# Biaxial strain in the (001) plane and the density of Zn2SiO4 (I-42d)

We seek the biaxial strain in the (001) plane at which Zn2SiO4 (I-42d) has a density of 4.70 g/cm³, within 0.01 g/cm³. The answer comes from r2SCAN calculations in VASP. The calculations can be done at -1.5, -0.75, 0, +0.75 and +1.5 % only.

At 0 %, the first run yields 4.65 g/cm³.
The current result is too low. Because stretching a crystal usually lowers its density, the search turned to -0.75 %, which gave 4.67 g/cm³.
By a linear estimate from the last two runs, the target lies near -1.88 %. The closest setting is -1.5 %. Its result is 4.70 g/cm³.
This is within the tolerance, and the search ends.

The table shows the full set of runs in their original order.

```
strain (%)  density (g/cm³)
0                      4.65
-0.75                  4.67
-1.5                   4.70
```